### Selection from crystals that contain caesium for a given band gap

13 crystals that contain caesium are candidates. Target band gap: 2.27 eV, within 0.20 eV. Each is calculated in turn with PBEsol in VASP 6.6.1. Formation energy for each candidate, from earlier calculations:

| candidate | formation energy (eV/atom) |
|---|---|
| Cs2GeI3Cl3 (R3m) | -1.228 |
| Cs2Ge2I3Cl3 (P-4m2) | -1.158 |
| Cs2InAgBr3Cl3 (Cmmm) | -1.324 |
| CsSbO2 (C2/c) | -1.586 |
| CsRbAgAuCl6 (F-43m) | -1.094 |
| CsEuGa4H4 (P2/m) | -0.281 |
| CsInS2 (R-3m) | -0.896 |
| CsLaCl4 (R-3m) | -2.323 |
| Cs2BaSnI6 (P4/m) | -1.465 |
| Cs2LiGaCl6 (Fm-3m) | -1.686 |
| CsLiS (P6_3/mmc) | -1.162 |
| CsLiMoS4 (F-43m) | -0.772 |
| CsNaF2 (P4/mmm) | -2.473 |

Among crystals that contain caesium, a higher formation energy has mostly gone with a smaller band gap in earlier results. The choice follows this.

1. CsLaCl4 first: 4.29 eV.
2. To bring the result down, Cs2BaSnI6 was tried, having a higher formation energy of -1.465 eV/atom. It gives 1.51 eV.
3. By a straight line through the last two points, the target lies near -1.700 eV/atom in formation energy. Cs2LiGaCl6 (-1.686 eV/atom) is nearest and gives 2.58 eV.
4. The last two results, joined by a straight line, reach the target at a formation energy of approximately -1.622 eV/atom. The next candidate is therefore CsSbO2 (-1.586 eV/atom), giving 2.36 eV.

This is the crystal sought, found after four runs.